Share of Al replaced by Ga required for a target maximum zone-centre vibration frequency in Sc4Al3InN8 (P2/m)

The question is which share of Al replaced by Ga brings the maximum zone-centre vibration frequency of Sc4Al3InN8 (P2/m) to 735.0 cm⁻¹, within 4.0 cm⁻¹. Calculations with PET-OMAD-S in UPET answer it. Runs are available only at 0, 33.3, 66.7 and 100 %.

The search begins at 100 %, with a result of 660.7 cm⁻¹. The first run used the setting at one end of the range, and its value came out too low. That leaves only the settings on one side, so 33.3 % is tried next. It gives 707.8 cm⁻¹. The step was in the right direction but too small. At 0 %, further along, the result is 736.3 cm⁻¹. The target was 735.0 cm⁻¹. This result is within tolerance, and the search stops here.